### Tuning the effective hole mass of KAg2PS4 (I-42m) by varying the pressure

At which pressure does the effective hole mass of KAg2PS4 (I-42m) come to 0.40 mₑ, within 0.01 mₑ? This is found out here by a series of calculations with PBEsol+D3, carried out in SIESTA 5.4.2. It should be kept in mind that runs are possible at 0, 2, 4 and 6 GPa and at no other settings.

A value of 0.35 mₑ is found in the first run, which is made at 6 GPa. The search was started at an extreme setting, and the result came out too low. Only one direction is left open. With 4 GPa, the next run yields 0.37 mₑ. Since the last step was in the right direction but too short, the next run is made at 2 GPa, further along. It gives 0.40 mₑ. This is within the tolerance, so the search is complete.

The table below summarises the runs described above, listed in the order in which they were performed.

```
pressure (GPa)	hole mass (mₑ)
6	0.35
4	0.37
2	0.40
```